# Search over thickness of a film with (110) faces for a chosen band gap in CdGeAs2 (I-42d)

Runs with HSEsol in the unnamed code are used to find the thickness of a film with (110) faces at which CdGeAs2 (I-42d) has a band gap of 1.509 eV, to within 0.020 eV. All crystal structures were relaxed beforehand with r2SCAN. Calculations are available only at the following settings: 4.2, 8.4, 12.6 and 16.8 Å.

Starting at 12.6 Å, the result is 1.185 eV.

This is too low, and one run does not show which way to move, so a second run is made at 8.4 Å. It gives 1.189 eV.

Continuing in the same direction, the next run is made at 4.2 Å, and gives 1.513 eV.

As this falls within the tolerance, the search is complete.